### A wanted maximum zone-centre phonon frequency without LO shift among crystals of space group P2/m

We look for a maximum zone-centre phonon frequency without LO shift of 278 cm⁻¹, within 20 cm⁻¹, among 10 crystals of space group P2/m. Each candidate is calculated in turn with PBE in the unnamed plane-wave code.

For every candidate the mean atomic mass is known in advance. It is given in the table below.

```json
[
  {"candidate": "ZrTi3O8", "mean atomic mass (u)": 30.2},
  {"candidate": "La4N3F3", "mean atomic mass (u)": 65.5},
  {"candidate": "Y4As3F3", "mean atomic mass (u)": 63.7},
  {"candidate": "Ca3Mg3N4", "mean atomic mass (u)": 24.9},
  {"candidate": "Mg3Zn3N4", "mean atomic mass (u)": 32.5},
  {"candidate": "HfW3O8", "mean atomic mass (u)": 71.5},
  {"candidate": "Pb4Te2SeS", "mean atomic mass (u)": 149.4},
  {"candidate": "TiVW2", "mean atomic mass (u)": 116.6},
  {"candidate": "KLaZrTiO6", "mean atomic mass (u)": 41.3},
  {"candidate": "TaVW2", "mean atomic mass (u)": 149.9}
]
```

To choose among the candidates, we use what earlier results show for crystals of space group P2/m: a higher mean atomic mass mostly comes with a lower maximum zone-centre phonon frequency without LO shift. The search begins with Y4As3F3, whose maximum zone-centre phonon frequency without LO shift is 510 cm⁻¹. That is above the target, so the next candidate has a higher mean atomic mass: TiVW2, at 116.6 u. It gives 276 cm⁻¹. So this crystal meets the target 278 cm⁻¹, and no further candidates need to be checked.